This part records a search among 10 crystals of space group C2 for a band gap of 1.0 eV, within 0.2 eV. Each candidate was calculated on its own with rVV10 in VASP.

Each candidate's formation energy is known from earlier calculations and is given in the following table.

```
candidate  formation energy (eV/atom)
Si2SnO6                       −2.3866
AgBP2S6                       −0.2015
VMnP2S6                       −0.5713
TiVP2Te6                      −0.1412
BiTeS2                        −0.2278
VNiP2S6                       −0.4798
VCoP2S6                       −0.4781
Si2GeO6                       −2.4693
VFeP2S6                       −0.4974
Si2CO6                        −2.2180
```

Among crystals of space group C2, the earlier calculations mostly pair a higher formation energy with a smaller band gap. I applied this rule only to crystals of space group C2 when choosing the next candidate.

The first candidate was VFeP2S6. Its band gap came out as 0.3 eV.

Too low. I picked Si2CO6 next, with a lower formation energy of −2.2180 eV/atom, and obtained 5.9 eV.

A straight line through the last two results puts the target at a formation energy of about −0.7125 eV/atom. Of the candidates left, VMnP2S6 comes nearest with −0.5713 eV/atom, and it gave 0.9 eV.

With this result within the tolerance, the search is over after three runs, and this is the crystal I was after.